### Target formation energy among crystals that contain indium

The 9 crystals that contain indium are searched for a formation energy of -0.41 eV/atom, within 0.02 eV/atom, by calculating one candidate at a time with r2SCAN in VASP. Earlier calculations provide the mean nearest-neighbour distance of every candidate, listed below.

| candidate | structure | mean nearest-neighbour distance (Å) |
|---|---|---|
| MgIn4CdS8 | F-43m | 2.541 |
| Li2InAg | F-43m | 2.835 |
| In6SbAs4P | Pm | 2.631 |
| In3Ag | Cmmm | 3.110 |
| YGa2InN4 | I-4 | 2.028 |
| AlGa2In3P6 | Cm | 2.409 |
| AlIn5N6 | P31m | 2.044 |
| Ga4In3As5P2 | R3m | 2.464 |
| GaIn5As3P3 | Cm | 2.520 |

The choice is guided by earlier results for crystals that contain indium: where the mean nearest-neighbour distance is larger, the formation energy is mostly higher as well.

1. YGa2InN4 comes first and gives -0.73 eV/atom.
2. The result is too low, so AlGa2In3P6 follows, with a larger mean nearest-neighbour distance of 2.409 Å. It yields -0.45 eV/atom.
3. A straight line through the last two results puts the target at a mean nearest-neighbour distance of about 2.463 Å. Of those left, Ga4In3As5P2 comes nearest (2.464 Å) and gives -0.40 eV/atom.

With the result inside the tolerance of the target, this crystal is the one sought. The search took three runs.